This search fixes the biaxial strain in the (0001) plane for which MgZnGe2O6 (R3) reaches a mean nearest-neighbour distance of 1.9358 Å, give or take 0.0020 Å. Calculations: MACE-MPA-0, MACE. The setup allows runs at -2, -1, 0, +1 and +2 % and at no other settings.

First run at -2 %: 1.9014 Å. We know that stretching a crystal usually moves its atoms apart. With the value too low, the next setting is 0 %, and it returns 1.9211 Å. Right direction, too short a step. The next run at +2 % gives 1.9429 Å. We fit a straight line to the last two runs, which hits the target near +1.3 %. The run at +1 %, closest to that, gives 1.9318 Å. The target of 1.9358 Å lies between the results for +1 % and +2 %, which are neighbouring settings, but neither result falls within the tolerance. The closest is +1 %, with 1.9318 Å. A straight line between the two results reaches the target at about +1.4 %. The search ends without a match.